Among 12 crystals that contain tantalum, I want the one whose formation energy comes to -0.34 eV/atom within 0.03 eV/atom. The formation energy is calculated with BLYP in VASP, candidate by candidate. The mean nearest-neighbour distance of every candidate is known from earlier calculations. I list them here.

| candidate | structure | mean nearest-neighbour distance (Å) |
|---|---|---|
| Ta2Ru | I4/mmm | 2.8072 |
| Zr3TaC4 | Cmmm | 2.3248 |
| HfTa3C4 | P4/mmm | 2.2707 |
| Ta5NbC6 | P-6 | 2.1831 |
| TiTa2Si2 | P4/mbm | 2.5501 |
| Ta5NbN6 | P-6 | 2.1123 |
| TaMo7 | P4/mmm | 2.7852 |
| Ti3TaSi2Ge2 | Pmmm | 2.6355 |
| TiTaSi | P-62m | 2.6107 |
| Ta5NbP6 | P-6 | 2.4839 |
| TaNbCN | P4/mmm | 2.2537 |
| TaAl3 | I4/mmm | 2.7541 |

My choice follows earlier results for crystals that contain tantalum, in which a larger mean nearest-neighbour distance mostly came with a higher formation energy.

I begin with Zr3TaC4 and get -0.95 eV/atom. Too low, so next a crystal with a larger mean nearest-neighbour distance: Ta2Ru, at 2.8072 Å. It gives -0.28 eV/atom. Linear estimate: a mean nearest-neighbour distance of about 2.7640 Å. Among the remaining crystals TaAl3 comes closest at 2.7541 Å. It gives -0.32 eV/atom. This is the crystal I was looking for, and the search ends after three runs.